For LaCuO2 (R-3m), the biaxial strain in the (10-10) plane is to be found at which the minimum direct gap comes to 2.81 eV ± 0.01 eV. Each setting is calculated with r2SCAN in the unnamed plane-wave code. We can perform runs at -1.6, -0.8, 0, +0.8 and +1.6 %, but at no other settings.

At -1.6 %, the starting point, the calculation gives 2.60 eV. At the outer end of the range, the first run fell short of the target. This leaves one direction open, and the protocol continues with 0 %. The value obtained there is 2.75 eV. Assuming a straight-line dependence through the last two runs, the target would be met at about +0.64 %. At +0.8 %, the nearest available setting, the result is 2.78 eV. The last two runs, joined by a straight line, point to roughly +1.60 %. The closest setting that can be used is +1.6 %, and it yields 2.80 eV. The result lies close enough to the target of 2.81 eV, and the search stops after four runs.